## YNi5 (P6/mmm): choice of share of Ni replaced by Co for a target net spin moment per atom

For YNi5 (P6/mmm), the share of Ni replaced by Co is varied until the net spin moment per atom comes within 0.05 μB of 0.45 μB. All runs use PBEsol in VASP. No setting other than 0, 20, 60, 80 and 100 % is open for a run.

First run: 1.14 μB at 100 %. The search began at the end of the range. That first value was too high. So the remaining settings all lie on one side. Next comes 80 %, which gives 0.97 μB. A linear estimate from the last two runs puts the target near 19 %. The run is made at 20 %, the closest available setting. The result is 0.44 μB. This is within the tolerance of the target. The search ends.